# Finding the pressure that gives Co3W (P6_3/mmc) a chosen shortest interatomic distance

Using PBEsol in the unnamed code, we vary the pressure for Co3W (P6_3/mmc) until its shortest interatomic distance comes to 2.433 Å, within 0.001 Å. Runs are possible only at the following settings: 0, 0.3, 0.7 and 5 GPa.

The first run, at 0 GPa, gives 2.448 Å.
The value so far is too high. Since pressure usually brings the atoms closer together, the next run uses 0.7 GPa, which gives 2.446 Å.
A linear estimate from the last two runs puts the target near 5.25 GPa. We run at 5 GPa, the closest setting available, and get 2.433 Å.
The result lies within the tolerance, and the search is done after three runs.